### Screening of crystals of space group Cm for a target maximum zone-centre phonon frequency without LO shift

Which of 12 crystals of space group Cm has a maximum zone-centre phonon frequency without LO shift of 434.24 cm⁻¹, to within 20.00 cm⁻¹, is determined by calculating one candidate after another with MACE-MPA-0+D3(BJ) in MACE.

The candidates are listed below together with their bulk modulus, taken from earlier calculations.

| candidate | bulk modulus (GPa) |
|---|---|
| MgZnHgTe3 | 44 |
| Ga3TeSe2 | 34 |
| Zn3Cd5S8 | 64 |
| Mg2ScGa3O8 | 162 |
| Ga5InTe5Se | 28 |
| BiSb3Se6 | 36 |
| WMo2Se3S3 | 71 |
| ScAl2InS6 | 61 |
| BiSb3S6 | 31 |
| Sc2SiSnO7 | 118 |
| ZrSn2Se3S3 | 30 |
| Ga8Se7S | 36 |

For crystals of space group Cm, a higher bulk modulus has been found in earlier results to go mostly with a higher maximum zone-centre phonon frequency without LO shift, and the selection was guided accordingly.

The first candidate is Ga5InTe5Se, for which a maximum zone-centre phonon frequency without LO shift of 248.46 cm⁻¹ is obtained. As the value falls short of the target, a candidate with a higher bulk modulus is chosen, namely Zn3Cd5S8 (64 GPa), which yields 320.86 cm⁻¹. Based on a straight line through the last two values, the target lies at a bulk modulus of approximately 120 GPa. The closest candidate not yet calculated is Sc2SiSnO7, at 118 GPa, and its result is 1003.00 cm⁻¹. A straight line through the last two results places the target at a bulk modulus of about 73 GPa. Of the remaining candidates, WMo2Se3S3 (71 GPa) comes closest and gives 422.41 cm⁻¹. This crystal is thus the one sought, and no further candidates were calculated. In total, four runs were made.